The aim is to find which of 12 crystals that contain cerium has a net spin moment per atom of 0.248 μB to within 0.020 μB. Candidates are taken one at a time and calculated with PBEsol in VASP.

From earlier calculations, the density of states near the Fermi level of each candidate is already known. The values are listed below.

| candidate | structure | DOS within 0.2 eV of the Fermi level (states/eV per atom) |
|---|---|---|
| LaCeCu4 | F-43m | 1.5 |
| Ce2BiO2 | I4/mmm | 2.0 |
| CeDyFe2Si2 | P4mm | 1.8 |
| CeCu2BiSe2O2 | P4mm | 1.2 |
| Ba2CeMoS6 | P4/mmm | 0.4 |
| CeAl2Ni | Cmcm | 2.1 |
| CeAlGe | I4_1md | 2.1 |
| Ce3In | Cu3Au type | 3.3 |
| Ce2AuO4 | I4/mmm | 1.4 |
| CeLuMgGe2 | Cmmm | 1.3 |
| Ce2CuO4 | I4/mmm | 1.3 |
| CeMgPd | P-62m | 2.7 |

In crystals that contain cerium, as earlier results show, the net spin moment per atom is mostly larger when the density of states near the Fermi level is higher. This served as our guide in the search.

First we calculate CeAl2Ni and obtain 0.123 μB.

Since the value is too low, the next choice is CeMgPd, with a higher density of states near the Fermi level of 2.7 states/eV per atom. Its result is 0.245 μB.

This crystal therefore meets the requirement, which completes the search after two runs.